Which of 11 crystals that contain germanium has a minimum direct gap of 1.8 eV, within 0.2 eV? Calculations with HSE03 in VASP, one candidate at a time, can find out. These values rest on structures that had already been relaxed with a different method, r2SCAN.

Already on hand for all candidates is the mean atomic mass, given below.

```
candidate,structure,mean atomic mass (u)
TiGeO4,P321,30.75
MgGeN2,P3m1,31.24
GeSe2,P6_222,76.86
GeS2,P6_222,45.58
SiGe7,Cmm2,67.06
GeC,zinc blende,42.32
Si3Ge2,Imm2,45.90
TiGe,zinc blende,60.25
Ge3Te2Se,C2/m,92.01
SiGeO4,P321,27.45
GeO2,P6_222,34.88
```

Earlier results for crystals that contain germanium show that those with a higher mean atomic mass mostly have a smaller minimum direct gap, which helps guide the choice.

1. The first candidate is TiGe, and its minimum direct gap comes out as 0.6 eV.
2. To bring the value up, a crystal with a lower mean atomic mass is chosen: Si3Ge2, at 45.90 u. It gives 0.8 eV.
3. Below the target, then. Next in line is GeO2, chosen for its lower mean atomic mass of 34.88 u, and it gives 5.1 eV.
4. The last two points suggest, along a straight line, a mean atomic mass near 43.34 u. Among those left, GeC is closest at 42.32 u, and its result is 4.3 eV.
5. Above the target, then. Next in line is GeS2, chosen for its higher mean atomic mass of 45.58 u, and it gives 1.8 eV.

Done: GeS2 gives 1.8 eV, which meets the target after five runs.